Ga3Tl3TeSe5 (Cm): adjusting share of Ga replaced by Al to reach a set formation energy

The question was at which share of Ga replaced by Al the formation energy of Ga3Tl3TeSe5 (Cm) reaches −0.547 eV/atom, within 0.006 eV/atom. We answered it with r2SCAN+D3(BJ) calculations in the unnamed plane-wave code. Calculations could be set up at 0, 33.3, 66.7 and 100 % and at no other settings.

The first run, at 33.3 %, gave −0.476 eV/atom. The value was above the target. Since the direction was not yet known, we tried 100 % next and got −0.547 eV/atom. With that, the target was met and the search was closed.